Which of 11 crystals that contain antimony has a longitudinal speed of sound of 3.6 km/s, within 0.1 km/s? The longitudinal speed of sound is calculated with PET-OMat-S in UPET, one candidate at a time.

The table below shows each candidate's volume per atom, as found in earlier calculations.

| candidate | volume per atom (Å³) |
|---|---|
| Fe3NiSb3As5 (Pm) | 17.56 |
| Ga3In2SbAs4 (Cm) | 27.26 |
| ScPtSb (half-Heusler) | 21.74 |
| Ga4SbAs2P (P-42m) | 24.55 |
| Al3BiSbAs (P3m1) | 28.94 |
| Ga3InSbP3 (Pmm2) | 24.14 |
| AlGaInSb3 (Cc) | 32.10 |
| Al4GaSb5 (R3m) | 30.19 |
| Al3GaIn2SbAs5 (Cm) | 26.50 |
| Cs2AgSbBr6 (Fm-3m) | 36.82 |
| Ga2InSb3 (I-4m2) | 32.14 |

In earlier results for crystals that contain antimony, a lower longitudinal speed of sound mostly came with a larger volume per atom, so the volume per atom serves as a guide.

First up is Al3GaIn2SbAs5, which gives 4.6 km/s. The result is above the target. Moving to a larger volume per atom, we try Ga2InSb3 (32.14 Å³), which gives 3.6 km/s. This crystal fits the target, and the search ends here.